Finding the share of Cd replaced by Zn that gives CdO (zinc blende) a desired volume per atom

Using MACE with MACE-MPA-0, we looked for the share of Cd replaced by Zn at which CdO (zinc blende) attains a volume per atom of 14.55 Å³, accepting results within 0.20 Å³. Runs are available at 0, 25, 50, 75 and 100 % and at no other settings.

Our first calculation was done at 0 %. It yields 17.08 Å³. Because the first run was already at a limit of the range and came out too high, the remaining choices all fall on one side. 25 % was next in line and produced 15.70 Å³.

From a straight line through the last pair of results, the target should be reached near 46 %. The nearest setting available to us is 50 %, and it yields 14.52 Å³. The result falls within the tolerance, so this setting is the one we keep.